# Locating the strain along [001] under uniaxial stress at which TaPb2AsO6 (Amm2) reached the desired minimum direct gap

The search concerned TaPb2AsO6 (Amm2): at which strain along [001] under uniaxial stress would its minimum direct gap be 2.435 eV, within 0.020 eV? It was carried out with HSE06@PBE in GPAW 26.7.0. Before these calculations, the structures had been relaxed with a different method, PBEsol. No settings other than -2, -1, 0, +1 and +2 % could be used for the runs.

The value obtained in the first run, at +2 %, was 2.528 eV.

The first run used the extreme setting at one end of the available range, and its value was already too high. Only settings on one side of it could therefore bring the value down, and the next run used +1 %, which gave 2.432 eV.

Since the value was within the tolerance, the search concluded, having required two runs in all.